Calculations with PET-OMat-S in UPET, made for one candidate at a time, are to find which of 11 crystals that contain antimony has a shear modulus of 31.45 GPa, within 1.00 GPa. The mean nearest-neighbour distance of every candidate is known from previous calculations and is collected in the following table.

| candidate | mean nearest-neighbour distance (Å) |
|---|---|
| K2Mg2BiSb (P4mm) | 3.21 |
| YGaSb2 (C222_1) | 2.90 |
| Ga3InSb3As (Amm2) | 2.62 |
| Li2BiSbO6 (P4/m) | 2.09 |
| Al4Bi2SbP (Pmm2) | 2.63 |
| ScMn2Sb2 (P-3m1) | 2.74 |
| GdYSb2 (R-3m) | 3.12 |
| InB4Sb5 (Cm) | 2.35 |
| Al5Sb3AsP (R3m) | 2.54 |
| AgSb (P4/mmm) | 3.18 |
| Li3Sb (P4/mmm) | 2.96 |

Previous results for crystals that contain antimony show mean nearest-neighbour distance and shear modulus mostly moving in opposite directions, those with a larger mean nearest-neighbour distance having a lower shear modulus. This guides the selection.

For Li3Sb, the first candidate, the calculated shear modulus is 18.95 GPa. To raise the value, a crystal with a smaller mean nearest-neighbour distance is needed. Al4Bi2SbP, with 2.63 Å, gives 27.23 GPa. The last two results, joined by a straight line, point to a mean nearest-neighbour distance of about 2.46 Å. The next candidate is Al5Sb3AsP, whose mean nearest-neighbour distance of 2.54 Å comes closest, and it gives 31.55 GPa. The value matches 31.45 GPa within the tolerance, so this is the crystal sought.